At which share of Si replaced by Sn does the mean nearest-neighbour distance of Si3Ge3N8 (Pm) reach 1.81 Å, within 0.01 Å? I answer this with vdW-DF-C09 calculations in SIESTA 5.4.2. For this exercise, runs are possible at 0, 33.3, 66.7 and 100 % only.

My first run, at 66.7 %, gives 1.86 Å. Too high, but from one point I do not know which way to move. A second run at 100 % gives 1.92 Å. A straight line through the last two runs reaches the target at about 39 %. The nearest setting available is 33.3 %, and it gives 1.81 Å. That is within the tolerance, which ends the search.